Goal: the biaxial strain in the (0001) plane that brings the volume per atom of In4AsP3 (R3m) to 25.7 Å³, within 0.1 Å³. Each run is a calculation with PBEsol in VASP. The calculations can be set up at -2, -1, 0, +1 and +2 %, and at no other settings.

At 0 % the result is 26.1 Å³.

The value so far is too high. Since stretching a crystal usually gives it more volume, the next run moves to -2 %, which gives 25.4 Å³.

Linearly, the last two runs point to about -1.1 %. The run at -1 %, as close as the settings allow, gives 25.7 Å³.

This lies within the tolerance of the target, so the search ends here.